**Search among crystals that contain oxygen for a target density**

Which of 13 crystals that contain oxygen has a density of 6.5 g/cm³, within 0.1 g/cm³? The density is calculated with SevenNet-0 in SevenNet, one candidate at a time.

For every candidate, the mean atomic mass is known in advance:

| candidate | mean atomic mass (u) |
|---|---|
| AlIn2Cu3O6 (C2/m) | 45.27 |
| TiGeO4 (I4_1/a) | 30.75 |
| In2GeSnO6 (R3) | 51.70 |
| MgCu3O4 (P3m1) | 34.87 |
| NbInPb2O6 (Amm2) | 71.81 |
| Lu2Hf2O7 (Fd-3m) | 74.45 |
| MgZnGeO4 (Imma) | 32.33 |
| Mg3ZnO4 (Cmmm) | 25.29 |
| Ba2ScTaO6 (Fm-3m) | 59.66 |
| SiGeSn2O8 (I-4m2) | 38.84 |
| SiGeO4 (P-42_1m) | 27.45 |
| Ce2InO2 (I4/mmm) | 85.41 |
| BaZrTiSnO6 (P4mm) | 49.11 |

For crystals that contain oxygen, earlier results indicate that the density is mostly higher where the mean atomic mass is higher, which informs the choice of candidate.

1. Starting with BaZrTiSnO6, the density comes out as 5.6 g/cm³.
2. Too low. Next comes Ba2ScTaO6, whose mean atomic mass is higher at 59.66 u, and it gives 6.9 g/cm³.
3. Using a straight line through the last two results, the target mean atomic mass is about 56.41 u. Among the remaining candidates In2GeSnO6 is closest, at 51.70 u, and yields 6.4 g/cm³.

The search is complete, since this crystal's result is within the tolerance.